Which pressure gives Cs2Pb2I3Cl3 (P-4m2) a minimum direct gap of 1.700 eV, to within 0.030 eV? This is determined by calculations with PBE in the unnamed plane-wave code. The available settings are 0, 1.5, 3 and 6 GPa, and runs at any other setting are not possible.

The first run, at 0 GPa, gives 1.894 eV. Because the first run sat at the edge of the range and its value was too high, the search can only move in one direction. 3 GPa is next and yields 1.639 eV. The results at 0 GPa and 3 GPa lie on either side of the target. A run at 1.5 GPa gives 1.766 eV. 1.5 GPa and 3 GPa are adjacent and their results straddle 1.700 eV. Neither is close enough. 3 GPa gives the smaller deviation, with 1.639 eV. On a straight line, 1.700 eV would be reached at about 2.3 GPa.